To find the pressure giving Pt (fcc) a Fermi velocity of 4.49 ×10⁵ m/s (tolerance 0.02 ×10⁵ m/s), a series of WC calculations was run in SIESTA. Calculations are available only at the following settings: 0, 5, 10 and 20 GPa.

Run 1 at 0 GPa gives 4.28 ×10⁵ m/s. The first run used a setting at one end of the range, and its result was too low. Only settings on one side of it remain, so 5 GPa is run next. It gives 4.38 ×10⁵ m/s. A linear estimate from the last two points puts the target near 10.5 GPa. The run at 10 GPa, the closest available setting, gives 4.49 ×10⁵ m/s. This meets the target of 4.49 ×10⁵ m/s within the tolerance, and the search stops here.

The runs described above are listed below in the order in which they were performed.

| pressure (GPa) | mean Fermi velocity (×10⁵ m/s) |
|---|---|
| 0 | 4.28 |
| 5 | 4.38 |
| 10 | 4.49 |